The product of resistivity and mean free path of CoPt (P4/mmm) as a function of the pressure

We look for the pressure that brings the product of resistivity and mean free path of CoPt (P4/mmm) to 5.58 ×10⁻¹⁶ Ω m², with a tolerance of 0.01 ×10⁻¹⁶ Ω m². The calculations use PBEsol as implemented in VASP. The calculations are limited to a fixed set of settings, namely 0, 1.5, 3, 4.5 and 6 GPa.

The search begins at 0 GPa, with a result of 5.82 ×10⁻¹⁶ Ω m². With the first run already at an end of the range and its value too high, there was just one direction left to go. Moving that way to 1.5 GPa gave 5.76 ×10⁻¹⁶ Ω m². A linear estimate from the last two results puts the target near 6.0 GPa. We therefore run at 6 GPa, the closest available setting, and obtain 5.58 ×10⁻¹⁶ Ω m². That is within the tolerance, so the search stops here.